To find the share of Ag replaced by Pd that gives CoAg (R-3m) a net spin moment per atom of 0.895 μB (within 0.010 μB), I ran a series of PBE calculations in FLEUR MaX-R8.1. For the structures themselves, a relaxation with PBEsol was done first, and these calculations start from it. The set of settings is fixed at 0, 25, 50, 75 and 100 %, and runs outside that set are not possible.

Starting at 0 %, the calculation gives 0.834 μB. The first run used a setting at one end of the range, and its value came out too low. That leaves only the settings on one side, so the next run uses 50 %. It gives 0.959 μB. A straight line through the last two runs reaches the target at about 24 %. The nearest available setting is 25 %, which gives 0.902 μB. That falls within the tolerance around the target, which ends the search.